**HfSiC2 (P3m1): setting the surface energy by means of the thickness of a film with (11-20) faces**

Which thickness of a film with (11-20) faces brings the surface energy of HfSiC2 (P3m1) to 1.84 J/m², within 0.02 J/m², was established by successive r2SCAN calculations with VASP 6.6.1. Only the settings 5, 6.7, 8.4 and 10.1 Å can be examined, as the runs are restricted to these values.

A first run at 8.4 Å produces 1.52 J/m².

The result lies below the target. To find out which way to go, a further run at 6.7 Å was performed, which gives 1.59 J/m².

Since the change was in the right direction but too small, a run at 5 Å follows, which gives 1.85 J/m².

That result falls within the tolerance, which brought the search to an end.